Calculations with GFN1-xTB in tblite 0.8.0 serve to determine the biaxial strain in the (0001) plane at which AlGa3O6 (R3) reaches a strain normal to the plane of 2.3 %, within 0.2 %. The accessible settings are limited to -3, -1.5, +1.5 and +3 %, and no intermediate values can be run.

At -1.5 %, the first run gives 1.1 %.

So far the result is too low, and a crystal that is stretched in a plane usually gets thinner across it. This points to -3 % as the next setting, which yields 2.2 %.

This meets the target of 2.3 % within the tolerance, and no further runs are needed after two runs.